The aim was to find the biaxial strain in the (001) plane at which the density of KMgF3 (cubic perovskite) reached 3.05 g/cm³, within 0.01 g/cm³. Each run was a PET-OMAD-S calculation in UPET. No runs were possible at settings other than 0, +1, +2 and +3 %.

At +3 %, the first result was 3.01 g/cm³. The last value was too low. The next setting, +2 %, was taken from the side indicated by the fact that stretching a crystal usually lowers its density, and the run gave 3.05 g/cm³. That value was close enough to 3.05 g/cm³, and the search stopped there, having taken two runs.